# Finding the shear strain between [110] and [001] that gives ZnTe (zinc blende) a target band gap

Our aim is a band gap of 2.026 eV for ZnTe (zinc blende), within 0.009 eV. The setting to vary is the shear strain between [110] and [001], and each run is a G0W0@PBEsol calculation in VASP. The crystal structures were relaxed beforehand with r2SCAN. Runs can be done at 0, +1.5, +3 and +4.5 %, but not at any setting in between or beyond.

A first calculation at 0 % yields 2.142 eV. Starting at one end of the range gave a value above what we want. From here the search can only go one way, so we try +3 %. The result is 2.029 eV. This lies within the tolerance, and we stop here after two runs.